Volume per atom of crystals of three elements: search for a target value

Target: a volume per atom of 22.6 Å³, within 0.7 Å³. Candidates: 11 crystals of three elements. Method: RPBE+D3 in VASP, one candidate per run. For all candidates the mean atomic mass is available in advance:

\begin{tabular}{lrr}
\hline
candidate & structure & mean atomic mass (u) \\
\hline
GaCuS2 & Pmn2\_1 & 49 \\
MgSnP & P4/nmm & 58 \\
InB3Sb4 & P-43m & 79 \\
In4Sb3As & P-43m & 112 \\
Mg3ZnO4 & Cmmm & 25 \\
In2TeSe & R3m & 109 \\
SnSiO4 & C2 & 35 \\
Hg2SeS & P-4m2 & 128 \\
GaInSb2 & P3m1 & 107 \\
CaLiBi & P4/nmm & 85 \\
Cd3HgTe4 & P-43m & 131 \\
\hline
\end{tabular}

The selection uses a trend from earlier results for crystals of three elements: where the mean atomic mass is higher, the volume per atom is mostly larger.

The first candidate is GaCuS2. Its volume per atom comes out as 16.2 Å³. Below target. Next is InB3Sb4, with a higher mean atomic mass (79 u). Result: 22.4 Å³. This is the required crystal. The search is complete after two runs.